The band gap of BaI2 (Pnma) was to be brought to 3.189 eV, within 0.040 eV, by choosing the thickness of a film with (001) faces. Each run used PBEsol in GPAW 26.7.0. Runs were possible only at 5.3, 10.6, 15.9 and 21.1 Å.

A first calculation at 15.9 Å returned 3.697 eV. Since the result was too high and the direction was not yet known, a run at 5.3 Å was added. It returned 4.111 eV. The value went the wrong way. The run at 21.1 Å, on the other side, gave 3.212 eV. This was close enough to 3.189 eV to end the search. In total it took three runs.